Which of the crystals of three elements reaches the wanted formation energy

Calculations with PBEsol in VASP 6.6.1 are used to find which of 10 crystals of three elements has a formation energy of -0.629 eV/atom. Candidates are taken one by one, and a deviation of up to 0.020 eV/atom is accepted. For each candidate, the mean atomic mass is already available:

| candidate | structure | mean atomic mass (u) |
|---|---|---|
| HfSi2N4 | Imma | 42 |
| Al3InN4 | Pmmm | 31 |
| BaAl2In2 | Imm2 | 84 |
| MnGa2Ir | P4/mmm | 97 |
| TiTaAl4 | Amm2 | 56 |
| TiNb2Al9 | C2/m | 40 |
| CrMo2N3 | R32 | 48 |
| MnCoPd2 | C2/m | 82 |
| KFeS2 | C2/c | 40 |
| Pb2TeS | C2/m | 144 |

The search relies on a trend seen in earlier results for crystals of three elements. Those with a higher mean atomic mass mostly have a higher formation energy.

1. First comes MnGa2Ir, with a formation energy of -0.253 eV/atom.
2. The value lies above the target, so the next candidate needs a lower mean atomic mass. TiTaAl4, with 56 u, gives -0.341 eV/atom.
3. Too high. The search moves to a lower mean atomic mass and takes Al3InN4 (31 u). Its result is -0.859 eV/atom.
4. A straight line through the last two results puts the target at a mean atomic mass of about 42 u. Of the remaining candidates, HfSi2N4 comes nearest, with 42 u, and gives -1.086 eV/atom.
5. For HfSi2N4 the value went the wrong way, contrary to the rule of thumb. The mean atomic mass alone does not decide the outcome, and the search continues. Since the value is too low, CrMo2N3 is chosen next for its higher mean atomic mass, 48 u. It gives -0.630 eV/atom.

The result meets the target value -0.629 eV/atom. This crystal is the one sought, found after five runs.